# Finding the biaxial strain in the (0001) plane that gives MoP (WC type) a chosen density

At what biaxial strain in the (0001) plane does the density of MoP (WC type) come to 7.724 g/cm³, give or take 0.010 g/cm³? This search answers the question with LDA calculations run in Quantum ESPRESSO. Runs are available at -2.25, -1.5, -0.75 and 0 % and at no other settings.

We begin at -2.25 % and obtain 7.804 g/cm³.
The value obtained so far is too high. Since stretching a crystal usually lowers its density, the next run uses -1.5 %, which gives 7.726 g/cm³.
With this result inside the tolerance, we stop after two runs.